Dependence of the band gap of In2O3 (R-3c) on biaxial strain in the (0001) plane

The aim was to find the biaxial strain in the (0001) plane for which the band gap of In2O3 (R-3c) equals 0.86 eV within 0.02 eV. All runs used LDA in CP2K. These calculations were performed on structures relaxed earlier with PBEsol. Calculations are available only at the following settings: -2, -1, 0, +1 and +2 %.

We began at -2 %, which yields 1.17 eV. A value above the target at the limiting setting restricted the search to the settings on the opposite side. Accordingly, -1 % was chosen for the second run, and it gave 1.12 eV. The direction was correct but the step too small, and a further run at +1 % yields 0.93 eV. From a linear estimate based on the last two runs, the target should be reached near +1.7 %. The run at +2 %, the nearest available setting, gives 0.81 eV. Although the target of 0.86 eV is bracketed by the results at the adjacent settings +1 % and +2 %, neither result lies within the tolerance. Of the two, +2 % comes closest, giving 0.81 eV. Interpolating linearly between them places the target near +1.6 %.

For reference, all calculations are collected below in the sequence in which they were carried out.

```
strain (%)	band gap (eV)
-2	1.17
-1	1.12
1	0.93
2	0.81
```